For Ba2TiSnO6 (P4/mmm), we look for the strain along [001] under uniaxial stress at which the density comes to 6.534 g/cm³, allowing a deviation of 0.005 g/cm³. Each run uses PET-MAD-S 1.6 in UPET. Calculations are available only at the following settings: 0, +1, +2 and +3 %.

We begin at 0 % and obtain 6.643 g/cm³. The value so far is too high. Because stretching a crystal usually lowers its density, the next setting should lie on the side this indicates, so we try +1 %. It gives 6.607 g/cm³. A straight line through the last two runs reaches the target at about +3.0 %. The nearest available setting is +3 %, which gives 6.537 g/cm³. With this result inside the tolerance, the search ends after three runs.